The question here is which strain along [100] under uniaxial stress gives YAlGaN3 (Cm) a maximum zone-centre phonon frequency without LO shift of 683.61 cm⁻¹, within 2.00 cm⁻¹. I calculated it with PBE in VASP 6.6.1. Runs are possible at -1.5, 0, +1.5 and +3 % and at no other settings.

I started at 0 %, which gives 695.52 cm⁻¹. The value is above the target. To see which direction lowers it, I ran +3 % next and got 671.75 cm⁻¹.

A straight line through the last two runs reaches the target at about +1.5 %. The nearest setting available is +1.5 %, which gives 684.03 cm⁻¹. This meets the target of 683.61 cm⁻¹ within the tolerance, and I stopped after three runs.